Calculations with rev-vdW-DF2 in VASP are used to determine the pressure at which Si5Ge3Sn2C4 (R3m) has a density of 4.654 g/cm³, to within 0.006 g/cm³. Calculations are available only at the following settings: 0, 0.5, 1 and 1.5 GPa.

We begin at 0 GPa, where the calculation yields 4.574 g/cm³.

The current value is too low, and the physics offers a clear guide here: pressure raises the density. Following this, the search turns to 0.5 GPa, where the value is 4.615 g/cm³.

Fitting a straight line to the last two results gives an estimate of about 0.98 GPa. The nearest available choice is 1 GPa, where the calculation returns 4.656 g/cm³.

With the result now inside the tolerance, the search ends. It required three runs in all.